It is asked at which biaxial strain in the (0001) plane the quasiparticle mass enhancement of VMo3S8 (P-6m2) reaches 1.41, within 0.01. The question is answered by calculations with PBEsol+DMFT in w2dynamics. The crystal structures had been relaxed beforehand with rev-vdW-DF2. DMFT describes the paramagnet at 600 K. The settings open to calculation are restricted to -1.5, -0.75, 0, +0.75 and +1.5 %.

A first calculation is made at -1.5 %, giving 1.38. A value that is too low was obtained in the first run, which used the end point of the range of settings. The remaining settings all lie on one side of it, and -0.75 % is taken next. It gives 1.41. This value lies within the tolerance of the target, so the search is concluded after two runs.